We used CP2K with LDA to work out which share of Ga replaced by Sn gave AlGa2N3 (Imm2) a maximum gap near the Fermi level of 1.7 eV, allowing 0.1 eV either way. The geometries came from an earlier relaxation with r2SCAN. Only the settings 0, 5.56, 10 and 25 % are admissible for the calculations.

The first run, at 5.56 %, gave 2.2 eV.

Since the result was too high and one run said nothing about the direction, the next run went at 10 %. It came out at 2.1 eV.

Going by a straight line through the two latest results, the target sat at roughly 27.8 %. The closest setting on offer was 25 %, which came out at 1.7 eV.

This result was close enough to the target of 1.7 eV, and the search ended after three runs.